# How to search phosphorus-doped crystals for a target maximum gap near the Fermi level

We have 14 phosphorus-doped crystals, and we want to find one with a maximum gap near the Fermi level of 2.034 eV, within 0.070 eV. The maximum gap near the Fermi level is calculated with GFN1-xTB in tblite, one candidate at a time.

The following table gives one value per candidate: its change in volume per atom, as found in earlier calculations.

```
candidate  crystal structure                                                                defect  change in volume (%)
SiC7                   P-43m                                             P-doped, cell of 32 atoms                 4.848
Si4Ge5Sn                Imm2                                             P-doped, cell of 30 atoms                -1.675
SiGe                      Cm                                             P-doped, cell of 36 atoms                -0.877
Si5SnC6                   Cm                                             P-doped, cell of 24 atoms                 4.769
WMoSe4                 P-6m2   P-doped, −1.6% biaxial strain in the (0001) plane, cell of 24 atoms                -1.381
Si5PbC6                 P3m1                                             P-doped, cell of 36 atoms                 3.743
AlB5N6                    Cm                                             P-doped, cell of 48 atoms                 3.460
TiSi4C5                  R3m                                             P-doped, cell of 40 atoms                -0.823
MoS2                P6_3/mmc   P-doped, +1.5% biaxial strain in the (0001) plane, cell of 24 atoms                -1.243
WSeS                    P3m1                                             P-doped, cell of 48 atoms                -0.609
W2SeS3                  P3m1                                             P-doped, cell of 24 atoms                -1.546
SiC                   P6_3mc   P-doped, −1.6% biaxial strain in the (0001) plane, cell of 32 atoms                 2.002
W3MoSe4S4              P-6m2                                             P-doped, cell of 36 atoms                -0.917
SiC3                     R3m  P-doped, −0.75% biaxial strain in the (0001) plane, cell of 28 atoms                 2.510
```

Earlier calculations on phosphorus-doped crystals show a trend that guides our choice: crystals of this kind with a larger change in volume per atom mostly have a larger maximum gap near the Fermi level. To begin, we calculate P-doped WSeS and obtain a maximum gap near the Fermi level of 0.826 eV. Too low. So the next pick has a larger change in volume per atom. P-doped Si5PbC6, with 3.743 %, gives 0.828 eV. Since the value is too low, a crystal with a larger change in volume per atom is chosen next. This is P-doped SiC7, with 4.848 %, and it gives 2.048 eV. This lies close enough to 2.034 eV, so the search ends with this crystal after three runs.